Which of 9 crystals that contain caesium has a band gap of 3.09 eV, to within 0.06 eV? I answer it with PBEsol+D3(BJ) in SIESTA 5.4.2, one candidate after another. I relaxed the crystal structures beforehand with PBE, a different method from the one behind these values. The mean atomic mass is known for all candidates, as listed below.

| candidate | mean atomic mass (u) |
|---|---|
| CsCuH4SO5 (Cm) | 26.0 |
| CsTlBrF2 (Imm2) | 91.0 |
| Cs2SnPbI6 (P4/mmm) | 135.3 |
| CsGaBrF2 (Imm2) | 64.1 |
| CsAlBrF2 (Imm2) | 55.6 |
| CsLiH4SO5 (Cm) | 21.3 |
| CsAgH4SO5 (Cm) | 29.7 |
| CsKH4SO5 (Cm) | 24.0 |
| CsInBrF2 (Imm2) | 73.1 |

Earlier results for crystals that contain caesium show that those with a higher mean atomic mass mostly have a smaller band gap, and I use that to guide the choice. First comes CsInBrF2. Its band gap is 2.88 eV. Too low, so I move to a lower mean atomic mass. CsGaBrF2 has 64.1 u and comes out at 3.13 eV. It falls within the tolerance, so this crystal is the one, found after two runs.